There are 11 crystals of space group Pmn2_1 to choose from, and the aim is a maximum zone-centre phonon frequency without LO shift of 260 cm⁻¹, within 9 cm⁻¹. Each candidate's maximum zone-centre phonon frequency without LO shift is computed separately at the MACE-MPA-0 level in MACE.

Earlier calculations give the bulk modulus of each candidate, as listed in the table below.

| candidate | bulk modulus (GPa) |
|---|---|
| InNi2As | 103.5 |
| FeCoB2 | 260.8 |
| InPt2As | 133.4 |
| TiVCo2Si2 | 191.7 |
| Pt2SiGe | 170.6 |
| CoNiSiGe | 161.0 |
| Pd2SiGe | 124.4 |
| ZrTiSi2 | 146.6 |
| Ni2SiGe | 147.6 |
| CoPtGe2 | 145.2 |
| Zn2TeSe | 48.9 |

Among crystals of space group Pmn2_1, a higher bulk modulus has generally gone together with a higher maximum zone-centre phonon frequency without LO shift in earlier results. The search makes use of this.

1. First in line is InPt2As, with a calculated maximum zone-centre phonon frequency without LO shift of 206 cm⁻¹.
2. The value lies below the target, and Ni2SiGe, whose bulk modulus of 147.6 GPa is higher, is tried next. The result is 355 cm⁻¹.
3. A linear estimate places the target at a bulk modulus of about 138.5 GPa, and the remaining candidate nearest to it is CoPtGe2, whose bulk modulus is 145.2 GPa. Its result is 261 cm⁻¹.

The target of 260 cm⁻¹ is matched to within the tolerance, and the search among the crystals stops here.